The aim is to identify, among 14 crystals of space group Cm, a crystal with a minimum direct gap of 1.03 eV within 0.10 eV, calculating the minimum direct gap of one candidate after another with RPBE in SIESTA. The crystal structures used here had been relaxed beforehand with PBEsol.

The following table lists the candidates with the mean atomic mass of each, taken as known.

```
candidate   mean atomic mass (u)
Zn4Cd3SnO8                  52.8
MgZn3O4                     35.6
MgZn4Cd3O8                  46.9
Ga2InBN4                    40.1
Al2Ga3InN6                  38.5
Si11Sn                      35.6
YAl2GaO6                    30.9
Al3InO6                     29.2
Sc3InO6                     34.6
Sc2InBN4                    33.9
Si11Ge                      31.8
ScAl2GaO6                   26.5
Y3Sc2InN6                   46.3
Al2InBN4                    29.5
```

The choice is guided by earlier results for crystals of space group Cm, in which the minimum direct gap mostly falls as the mean atomic mass rises.

First to be calculated is MgZn3O4, which comes out at 1.67 eV.

As the result is too high, the search moves to a higher mean atomic mass and takes Ga2InBN4 (40.1 u), which comes out at 1.42 eV.

By a linear estimate from the last two results, the target corresponds to a mean atomic mass near 47.1 u. The closest remaining candidate is MgZn4Cd3O8 (46.9 u), which yields 0.75 eV.

Following a straight line through the last two results, the target should lie at a mean atomic mass of about 44.1 u. The nearest candidate still available is Y3Sc2InN6, with 46.3 u, and it gives 1.02 eV.

The result lies within the allowed deviation from the target, and this crystal ends the search.